## The longitudinal speed of sound of crystals that contain caesium and the search for a prescribed value

A longitudinal speed of sound of 3.439 km/s, within 0.050 km/s, is to be found among 10 crystals that contain caesium. Calculations with SevenNet-0+D3(BJ) in SevenNet are carried out for one candidate at a time. The mean nearest-neighbour distance of each candidate is known from earlier calculations and is listed in the table below.

| candidate | structure | mean nearest-neighbour distance (Å) |
|---|---|---|
| CsRbPtI6 | F-43m | 2.98 |
| CsRbS | P4/nmm | 3.27 |
| CsSnI2Br | Imma | 3.24 |
| Cs2GePbCl6 | Fm-3m | 2.90 |
| CsSrI3 | cubic perovskite | 3.45 |
| Cs2CdTe2O6 | R-3m | 2.14 |
| CsCdCO3F | P-6m2 | 1.85 |
| CsSnI3 | cubic perovskite | 3.33 |
| Cs2CdS2O6 | R-3m | 1.91 |
| CsPbI3 | cubic perovskite | 3.41 |

Earlier results for crystals that contain caesium show that those with a larger mean nearest-neighbour distance mostly have a lower longitudinal speed of sound. This is used to guide the choice of candidates.

The first candidate is CsSnI2Br, for which a longitudinal speed of sound of 2.566 km/s is obtained. A crystal with a smaller mean nearest-neighbour distance is needed because the last value is too low. The choice falls on Cs2CdTe2O6 (mean nearest-neighbour distance 2.14 Å), which gives 3.426 km/s. The result lies within the tolerance of the target, so this is the crystal that was looked for, and the search is concluded after two runs.